The question here is at which share of Ge replaced by Si the lattice parameter c of BaGe2 (I4_1/amd) reaches 14.233 Å, within 0.030 Å. Calculations with PET-MAD-S 1.6 in UPET are used to answer it. Calculations are available only at the following settings: 0, 25, 50, 75 and 100 %.

At 0 %, the first run gives 14.674 Å.

Starting at the limit of the range, the first run gave too high a value. The remaining settings all lie on one side of it. Of these, 50 % comes next. Its run gives 14.357 Å.

A straight line through the last two runs reaches the target at about 70 %. The nearest available setting is 75 %, which gives 14.235 Å.

Since this agrees with 14.233 Å within the tolerance, the search is complete after three runs.

The table below lists every run described above, in the order in which it was carried out.

| share replaced (%) | c (Å) |
|---|---|
| 0 | 14.674 |
| 50 | 14.357 |
| 75 | 14.235 |